Calculations with PBEsol in Quantum ESPRESSO 7.5 are used to find the pressure at which NbC (rock salt) has an elastic constant C11 of 744.9 GPa, within 4.0 GPa. Calculations can be performed at 0, 2.5, 5 and 7.5 GPa only.

A first calculation at 0 GPa gives 718.8 GPa. Only settings on one side of the first run remain, since that run sat at the end of the range and fell below the target. Running 2.5 GPa gives 742.6 GPa. That lies within the tolerance, which ends the search.